Using LDA in VASP, the mean nearest-neighbour distance was calculated for one candidate at a time, to find which of 9 crystals of space group Pm-3m reaches 2.2798 Å, within 0.0200 Å. We already know the mean atomic mass for all candidates, as shown below.

| candidate | mean atomic mass (u) |
|---|---|
| Y3CuN | 68.9 |
| Fe4As | 59.7 |
| Fe4P | 50.9 |
| Li3BrO | 23.3 |
| Li2AgBi | 82.7 |
| Mn3ZnN | 48.8 |
| ScCd3C | 78.8 |
| Fe4N | 47.5 |
| Sc3InN | 52.7 |

The choice is guided by earlier results for crystals of space group Pm-3m. In these, crystals with a higher mean atomic mass mostly also have a larger mean nearest-neighbour distance. The first candidate is Li2AgBi, whose mean nearest-neighbour distance comes out at 2.7744 Å. Since the value is too high, the next candidate should have a lower mean atomic mass. That is Mn3ZnN, at 48.8 u, and it yields 1.9993 Å. A straight line through the last two results puts the target at a mean atomic mass of about 61.1 u. Of the crystals left, Fe4As comes nearest (59.7 u), and it gives 2.2790 Å. That matches the target of 2.2798 Å, and the search ends with this crystal.